Selecting crystals that contain gallium by their elastic constant C11: a worked example

We search 11 crystals that contain gallium for one with an elastic constant C11 of 136.20 GPa, within 9.00 GPa. One candidate at a time is calculated with MACE-MPA-0 in MACE.

Before choosing, we collect what is already known. Earlier calculations provide the formation energy for each candidate:

```
candidate	formation energy (eV/atom)
Al4GaBiAs4 (R3m)	-0.340
LaGa2BO6 (R32)	-2.167
LiMg2Ga (Heusler)	-0.176
Sc2Ga3In3O12 (R3)	-2.270
GaAlAs2 (P-4m2)	-0.421
LaAl2Ga5O12 (R3)	-2.408
GaInSb2 (R3m)	-0.127
GaIn3S6 (R3)	-0.501
Sr2NbGaO6 (P4/mmm)	-2.773
BaHfGa2O6 (P4/mmm)	-2.317
La2ZnGaNi8 (P-6m2)	-0.377
```

To decide which candidate to try, we use what is known about crystals that contain gallium. Earlier results show that those with a higher formation energy mostly have a lower elastic constant C11.

The first candidate is GaInSb2. Its elastic constant C11 comes out as 78.11 GPa.

The result is below the target. The next choice is a crystal with a lower formation energy: GaIn3S6, at -0.501 eV/atom. It gives 118.52 GPa.

Too low. Following the rule of thumb, we pick Sc2Ga3In3O12, with a lower formation energy of -2.270 eV/atom. The result is 278.56 GPa.

This is too high, so the next candidate should have a higher formation energy. We take LaGa2BO6, whose formation energy is -2.167 eV/atom. It gives 141.67 GPa.

This result is within the tolerance, so this is the crystal being sought.